Using revPBE+D3(BJ) in Quantum ESPRESSO, candidates among 12 crystals that contain oxygen are calculated one by one until one has a minimum direct gap within 0.100 eV of 1.292 eV. The crystal structures were relaxed beforehand with another method, PBE. Each candidate's mean atomic mass is listed here:

\begin{tabular}{lrr}
\hline
candidate & structure & mean atomic mass (u) \\
\hline
CuBiSeO & P4/nmm & 91.9 \\
MgSb2O6 & P4\_2/mnm & 40.4 \\
GaPO4 & P3\_121 & 27.4 \\
MgZnO2 & P-6m2 & 30.4 \\
CaGa2Si2O8 & P-3c1 & 28.0 \\
K2MgPbO4 & F-43m & 46.7 \\
Lu2O3 & R-3c & 79.6 \\
CaIn2Si2O8 & P-3c1 & 34.9 \\
AlGaO3 & C2/m & 28.9 \\
GaSbO4 & P3\_121 & 42.6 \\
SiO2 & rutile & 20.0 \\
AlGa3Cu4O8 & P-3m1 & 38.6 \\
\hline
\end{tabular}

To choose the next candidate, use the trend seen earlier for crystals that contain oxygen: those with a higher mean atomic mass mostly have a smaller minimum direct gap.

Starting with CuBiSeO, the result is 0.342 eV.

Too low. Next is K2MgPbO4, chosen for its lower mean atomic mass of 46.7 u, and it gives 1.347 eV.

This is the crystal that was looked for, so the search ends here.